The aim is to establish, by PET-OMat-S calculations in UPET, the biaxial strain in the (10-10) plane at which the mean nearest-neighbour distance of Ru (hcp) equals 2.6152 Å to within 0.0030 Å. Only the settings -2.4, -1.6, -0.8 and 0 % are available for calculation.

We began at -2.4 %, which gives 2.6091 Å.

The result stands too low, and stretching a crystal usually moves its atoms apart. On that basis -1.6 % is chosen next and gives 2.6254 Å.

No setting meets the tolerance. The target of 2.6152 Å lies between the results for -2.4 % and -1.6 %, which are neighbouring settings, but neither is close enough. The nearer is -2.4 %, at 2.6091 Å. A straight line between the two results reaches the target at about -2.10 %.